## Finding the volume per atom that gives Os (diamond) the wanted pressure

This entry searches for the volume per atom at which the pressure of Os (diamond) is -15.8 GPa, allowing 1.0 GPa. PBEsol calculations in VASP supply the values. The calculations can be set up at 19.991, 20.824, 21.444, 22.49 and 23.323 Å³, and at no other settings.

The first run, at 19.991 Å³, gives 8.7 GPa. The value so far is too high. Since a smaller volume means a higher pressure, the next run moves to 20.824 Å³, which gives -1.1 GPa.

A straight line through the last two runs reaches the target at about 22.07 Å³. The nearest available setting is 22.49 Å³, which gives -15.2 GPa. This meets the target of -15.8 GPa within the tolerance, which ends the search.